# The biaxial strain in the (001) plane at which LaMg (CsCl type) reaches the wanted density

We looked for the biaxial strain in the (001) plane that brings the density of LaMg (CsCl type) to 4.685 g/cm³, with a tolerance of 0.005 g/cm³, using PBE+D3(BJ) in GPAW 26.7.0. The runs were limited to -3, -2, -1 and 0 %, so no other settings were available to us.

The run at 0 % comes out at 4.578 g/cm³. So far the value is too low. We know that stretching a crystal usually lowers its density, so the next step was -1 %, which gave 4.616 g/cm³.

The linear estimate from the last two runs is about -2.8 %. We used -3 %, the nearest available setting, which gives 4.685 g/cm³. This meets the target of 4.685 g/cm³ within the tolerance, which ends the search.

Here are all of the runs from this section, listed in the order they were carried out.

```
strain (%)  density (g/cm³)
0                     4.578
-1                    4.616
-3                    4.685
```